Among 12 crystals that contain aluminium, one with a refractive index of 2.50 (tolerance 0.03) is wanted. Candidates are calculated singly with PBEsol in VASP 6.6.1. Earlier calculations give the following values of band gap for the candidates.

```
candidate,structure,band gap (eV)
Al5InN6,R3,2.905
CdAl2O4,spinel,2.736
AlB3N4,P3m1,3.381
ScAlGaInN4,Pm,1.799
Al2GaP3,P3m1,1.426
ScAlIn2N4,P2/m,0.927
MgAl2Se4,I-42m,2.010
Al3InP4,P-43m,1.638
Al2Cu3RhO6,C2/m,1.630
Al3As2P,I-4m2,1.331
Mg2NbAlO6,Fm-3m,1.655
Al5GaN6,Pm,3.091
```

Earlier results for crystals that contain aluminium show that those with a larger band gap mostly have a lower refractive index. This guides the choice of the next candidate.

1. We start with Al2GaP3. Its refractive index comes out as 3.01.
2. That is too high, so a crystal with a larger band gap comes next: CdAl2O4, with a band gap of 2.736 eV. It gives 1.94.
3. A linear estimate from the last two results points to a band gap near 2.050 eV. The closest remaining candidate is MgAl2Se4, at 2.010 eV, with a result of 2.40.
4. Joining the last two results by a straight line gives a band gap of about 1.852 eV. ScAlGaInN4, with 1.799 eV, is nearest among those left and yields 2.51.

This crystal meets the target of 2.50 within tolerance, so the search stops.